Identifying a crystal with a given band gap among crystals of space group R-3

Objective: one of 10 crystals of space group R-3 with a band gap of 4.6 eV, to within 0.2 eV. Method: r2SCAN in VASP 6.6.1, one candidate per run. All structures had been relaxed with PBEsol prior to these calculations.

The mean atomic mass of each candidate is known beforehand and listed below.

| candidate | mean atomic mass (u) |
|---|---|
| Li8ZrO6 | 16.2 |
| Cr2Se3 | 68.2 |
| Cr2Te3 | 97.4 |
| CaMgGe2O6 | 30.6 |
| Ta3Se8 | 106.8 |
| In6WO12 | 56.0 |
| BaSnF6 | 46.3 |
| Ba2SrSeO6 | 53.7 |
| Cr2S3 | 40.0 |
| Li16Ta2As8O | 40.3 |

Earlier results for crystals of space group R-3 show that a higher mean atomic mass mostly accompanies a smaller band gap. This trend guides the choice of candidates.

Starting with Cr2Se3, the band gap is 0.0 eV. The value falls short of the target. Li8ZrO6, whose mean atomic mass is lower at 16.2 u, is calculated next. It gives 5.6 eV. A linear estimate in mean atomic mass gives about 25.5 u. The best match left is CaMgGe2O6 (30.6 u), with 4.6 eV. This crystal meets the criterion. The search ends after three runs.